The aim is to find the strain along [001] under uniaxial stress at which TeO2 (P4_12_12) has a band gap of 2.763 eV, within 0.006 eV. Each run is a PBEsol calculation in Quantum ESPRESSO. Only the settings -2, -1, 0, +1 and +2 % are available for runs.

Starting at 0 % gives 2.738 eV. Too low. To find the direction, a second run follows at +2 %, giving 2.780 eV.

A linear estimate from the last two runs puts the target near +1.2 %. The next run is at +1 %, the closest setting available, and gives 2.762 eV. That meets the target of 2.763 eV. Search complete.